The question is at which biaxial strain in the (11-20) plane the mean nearest-neighbour distance of TiSiC2 (P3m1) comes to 1.908 Å, within 0.001 Å. The runs use MACE-MPA-0 in MACE 0.3.16. The choice of setting is limited to -0.8, 0, +0.8 and +1.6 %.

First run at 0 %. Result: 1.906 Å. The value is too low. We know that stretching a crystal usually moves its atoms apart. So we move to +1.6 %. The result is 1.912 Å.

From the last two runs, a straight line puts the target at about +0.53 %. At +0.8 %, the closest setting, the run gives 1.908 Å. This is within the tolerance. The search ends.